## Adjusting biaxial strain in the (10-10) plane to reach a target density in HfTi2Pb3O9 (P-3m1)

This section reports on a search for the biaxial strain in the (10-10) plane at which HfTi2Pb3O9 (P-3m1) attains a density of 9.03 g/cm³, with a tolerance of 0.02 g/cm³. All runs use PBE in CP2K. The available settings are limited to -3, -2, -1 and 0 %, and calculations at intermediate values are not possible.

The initial run was made at 0 % and produced 8.80 g/cm³. Because stretching a crystal usually lowers its density, a value that is too low indicates which side of the range to pursue. The run at -1 % was chosen on that basis and yields 8.91 g/cm³. A linear estimate from the last two results places the target at about -2.1 %. The run was made at -2 %, the closest setting available, and yielded 9.02 g/cm³. The result is within the tolerance, so no further runs are required.